Our task is to find, among 14 crystals that contain copper, a crystal whose bulk modulus equals 111.14 GPa within 6.00 GPa. Calculations with SevenNet-l3i5 in SevenNet are carried out for one candidate at a time. For each candidate, the volume per atom has already been calculated. The table gives these values.

\begin{tabular}{lrr}
\hline
candidate & structure & volume per atom (Å³) \\
\hline
Ga2CuAgTe2S2 & C2 & 24.98 \\
Cu3Pd3Si2 & Pmmm & 13.25 \\
CoCuPt2 & I-4m2 & 13.66 \\
AlCoNiCu & I-4m2 & 11.57 \\
NiCuSn8 & C222 & 24.02 \\
Co4Cu3Ag & I4/mmm & 12.30 \\
Al4CuAg & P4/mmm & 17.89 \\
Cu2HgSiTeSeS2 & Cm & 22.84 \\
Zr3Cu2Pd2Si2 & Amm2 & 16.38 \\
CoNiCuIr & P3m1 & 12.26 \\
Cu5Ag7Sn3Sb & Pmm2 & 17.64 \\
Al8NiCuMo2 & P4/mmm & 17.51 \\
AlCu2B2 & Cmmm & 10.41 \\
YCu4Au & F-43m & 15.12 \\
\hline
\end{tabular}

Since earlier results for crystals that contain copper show that a larger volume per atom mostly accompanies a lower bulk modulus, we let the volume per atom guide the choice.

Starting with Cu5Ag7Sn3Sb, we obtain 85.21 GPa.

Since the value is too low, the next candidate should have a smaller volume per atom. We choose YCu4Au (15.12 Å³), which gives 122.48 GPa.

A straight line through the last two results puts the target at a volume per atom of about 15.89 Å³. Of the remaining candidates, Zr3Cu2Pd2Si2 comes nearest (16.38 Å³), and it gives 142.19 GPa.

Contrary to the guide, the value for Zr3Cu2Pd2Si2 departs from the target. The volume per atom does not account for everything, and the search is continued. As the result is too high, we proceed to Al8NiCuMo2, whose volume per atom of 17.51 Å³ is larger. The calculation gives 111.85 GPa.

This crystal is therefore the one sought, and the search ends here.